The aim is to find which of 13 crystals that contain oxygen has a longitudinal speed of sound of 4.1 km/s, within 0.2 km/s. The longitudinal speed of sound is calculated for one candidate at a time, with SevenNet-0 in SevenNet 0.13.0.

Earlier calculations give the volume per atom of every candidate. These values are collected in the table below.

```
candidate	volume per atom (Å³)
GdSiO (R-3m)	17.642
ScTaO4 (P2_1/c)	12.021
LuAl3O6 (R3)	9.740
MgGeO2 (R-3m)	11.117
ScTa2GaO8 (Cm)	13.125
Ca4BiSbO (Cmcm)	26.566
MgZnSi4O10 (Amm2)	9.790
Na2NbSbO6 (R-3)	12.186
LaLuSc2O6 (P-3m1)	14.281
CaLi2MgP2O8 (P-3)	10.744
Y2TaP3O (Immm)	20.255
ScAlO3 (R3m)	10.643
NiAs2O6 (P-31m)	10.244
```

Earlier results for crystals that contain oxygen show that those with a larger volume per atom mostly have a lower longitudinal speed of sound. This guides the choice of candidates.

Beginning with MgZnSi4O10, the calculated longitudinal speed of sound is 8.1 km/s. Since the result lies above the target, a crystal with a larger volume per atom is taken next: Ca4BiSbO, at 26.566 Å³, which gives 3.9 km/s. The target is reached with Ca4BiSbO, which gives 3.9 km/s, after two runs.